### Search over share of Cd replaced by Hg for a chosen maximum zone-centre vibration frequency of Cd4TeSeS2 (Amm2)

Question: at which share of Cd replaced by Hg does the maximum zone-centre vibration frequency of Cd4TeSeS2 (Amm2) reach 342 cm⁻¹, within 2 cm⁻¹? I answer it with Stillinger-Weber calculations in LAMMPS. I can only run the calculations at 0, 25, 50, 75 and 100 %.

Starting point: 50 %, giving 350 cm⁻¹.

Too high, and the direction is unknown after one run. Second run at 100 %: 334 cm⁻¹.

Drawing a straight line through the last two results, I expect the target near 75 %. I run the closest setting, 75 %, and get 343 cm⁻¹.

The result matches the target of 342 cm⁻¹ closely enough, so I end the search.